Which of 12 crystals that contain selenium has a density of 10.13 g/cm³, within 0.20 g/cm³? The density is calculated for one candidate at a time with PBE+D3(BJ) in the unnamed code.

Below, each candidate appears with its known mean atomic mass.

```
candidate       structure  mean atomic mass (u)
GaInSe3               R3m                  84.3
Ga8Te2SeS5           P3m1                  65.8
W2Te3Se             P-6m2                 138.2
In6TeSe3S2             Cm                  93.1
TaW3Se6S2            P3m1                 105.9
ReTeSe              P-6m2                 130.9
Mo2SeS3              P3m1                  61.2
WMoSe4              P-3m1                  99.3
Ga5In3Te2Se2S4       P3m1                  77.2
ZrHf3Se3S5             Cm                  85.3
Bi2Sb4Te7Se2           Cm                 130.4
W3MoSe8              Pmm2                 106.6
```

Earlier results for crystals that contain selenium show that those with a higher mean atomic mass mostly also have a higher density. This guides the choice of candidates.

The search begins with Mo2SeS3, which gives 5.68 g/cm³.

Since the result is too low, the next candidate has a higher mean atomic mass. W3MoSe8, with 106.6 u, gives 8.93 g/cm³.

From a linear estimate through the last two results, the target lies near a mean atomic mass of 123.4 u. The closest remaining candidate is Bi2Sb4Te7Se2, at 130.4 u, which gives 6.98 g/cm³.

The result for Bi2Sb4Te7Se2 moved away from the target, against the rule of thumb, so the mean atomic mass is not all that counts. The search continues. Since the result is too low, the next candidate has a higher mean atomic mass. W2Te3Se, with 138.2 u, gives 9.94 g/cm³.

That is close enough to 10.13 g/cm³, so the search stops after four runs.